## Finding the share of Sb replaced by P that gives GaSb (zinc blende) a specified Debye temperature

At which share of Sb replaced by P does the Debye temperature of GaSb (zinc blende) come to 275.57 K, within 9.00 K? Calculations with PBEsol, carried out in VASP, are used to answer this. Calculations can be carried out only at the following settings: 0, 25, 50, 75 and 100 %.

The first run, at 75 %, gives 367.36 K.

The result lies above the target, and one run alone does not indicate the direction of change. A second run at 100 % gives 434.14 K.

A linear estimate from the last two results places the target at about 41 %. The closest setting available, 50 %, gives 316.04 K.

Drawing a straight line through the last two points puts the target near 33 %. The next run is therefore made at 25 %, the nearest available setting, and gives 281.21 K.

The target is thus met within the tolerance, and the search concludes after four runs.